At which strain along [111] under uniaxial stress does the volume per atom of NiSi (P2_13) reach 11.063 Å³, within 0.007 Å³? Calculations with MACE-MPA-0 in MACE answer this. Runs could be performed at -4.5, -3, -1.5 and 0 % and at no other settings.

To begin with, a run at -3 % gives 11.105 Å³.
The value so far was too high. Since stretching a crystal usually gives it more volume, the next run moved to -4.5 %, which gave 11.066 Å³.
Since this is within the tolerance of the target value, the search was complete after two runs.